Finding a set elastic constant C44 among crystals of space group P6_3mc

Which of 8 crystals of space group P6_3mc has an elastic constant C44 of 8.9 GPa, within 2.0 GPa? Runs with PET-OMAD-S+D3(BJ) in UPET test one candidate at a time.

The candidates and their mean nearest-neighbour distance, as known from earlier calculations, are as follows.

| candidate | mean nearest-neighbour distance (Å) |
|---|---|
| Zn3TeSe2 | 2.4427 |
| SiSnC2 | 1.9436 |
| Al2SeS | 2.3670 |
| Mg3TeSe2 | 2.5739 |
| HfSiC2 | 1.9394 |
| NaCdP | 2.6039 |
| MgZnSe2 | 2.4466 |
| TiSiC2 | 1.9078 |

For crystals of space group P6_3mc, earlier results link mean nearest-neighbour distance and elastic constant C44. A larger mean nearest-neighbour distance mostly comes with a lower elastic constant C44. The choice below follows this.

1. Run 1 is for SiSnC2. It gives 80.8 GPa.
2. The result is too high. Next is a crystal with a larger mean nearest-neighbour distance: NaCdP, with 2.6039 Å. It gives 8.2 GPa.

This crystal is the one sought. The search ends.